# A target effective electron mass among single layers

Which of 14 single layers has an effective electron mass of 0.864 mₑ, within 0.030 mₑ? We calculate the effective electron mass for one candidate at a time with PBEsol in GPAW. The table below shows the band gap of each candidate, as found in earlier calculations.

```
candidate     band gap (eV)
As2Se2S                1.51
PH6CF                  4.16
ZrSn3S8                0.68
SbCl3                  2.78
SrBiO2F                1.38
Ge4SeS7                0.45
SrBiS2F                0.73
PbClF                  3.33
ZrSn2S6                0.90
In4TeSeS2              1.18
As2Te2S                0.71
InCl3                  3.98
Pt3SnS8                1.27
Al3In3Te2Se4           1.55
```

Among single layers, those with a larger band gap mostly have a larger effective electron mass, according to earlier results. The search follows this.

1. First comes Al3In3Te2Se4, with a result of 0.236 mₑ.
2. Since the value is too low, the next candidate has a larger band gap. That is PH6CF, with 4.16 eV. Its result is 0.876 mₑ.

That matches the target of 0.864 mₑ. The search ends here.